**The biaxial strain in the (100) plane at which SnSeS (P2_1/m) reaches a target mean nearest-neighbour distance**

At which biaxial strain in the (100) plane does the mean nearest-neighbour distance of SnSeS (P2_1/m) come to 2.6162 Å, within 0.0020 Å? We determine this with MACE-MPA-0+D3(BJ) in MACE 0.3.16. The available settings are -1.6, -0.8, 0, +0.8 and +1.6 %, and no others.

Our first run uses +1.6 % and returns 2.6436 Å. The value so far is too high. Since stretching a crystal usually moves its atoms apart, the next run moves to +0.8 %, which gives 2.6346 Å. A linear estimate from the last two runs places the target near -0.84 %. We run at -0.8 %, the closest setting available, and obtain 2.6163 Å. The result meets the target within the tolerance, and the search stops after three runs.